We want to know at which biaxial strain in the (001) plane the maximum zone-centre phonon frequency without LO shift of CuAuPd4Sn2 (Pmmm) comes to 199.9 cm⁻¹, allowing a deviation of 2.0 cm⁻¹. Calculations with r2SCAN in the unnamed code give the answer. Keep in mind that the settings are fixed in advance. Only -4.5, -3, -1.5 and 0 % can be used.

The first run, at 0 %, gives 192.7 cm⁻¹.

The first run used a setting at one end of the range, and its value came out too low. Only settings on one side remain, so the next run uses −1.5 %. It gives 204.2 cm⁻¹.

No available setting meets the tolerance. The neighbouring settings −1.5 % and 0 % give results on either side of 199.9 cm⁻¹, and of these −1.5 % comes closest with 204.2 cm⁻¹. Interpolating linearly between them, the target would be reached at about −0.9 %.